We sought the strain along [001] under uniaxial stress at which the minimum direct gap of ZrTiPb2O6 (I4mm) reaches 3.24 eV, within 0.01 eV, using LAK calculations in VASP. All calculations were carried out on structures that had been relaxed beforehand using PBEsol. Runs can be carried out only at 0, +0.8, +1.6 and +2.4 %, with no intermediate settings.

The search starts at +1.6 % with a result of 3.29 eV. This is too high, and since a single run does not show which direction to take, a second run was made at 0 %, giving 3.20 eV. According to a linear estimate from the last two runs, the target is reached at about +0.71 %. At +0.8 %, the closest available setting, we find 3.24 eV. After three runs, the setting +0.8 % yields 3.24 eV, which satisfies the target of 3.24 eV.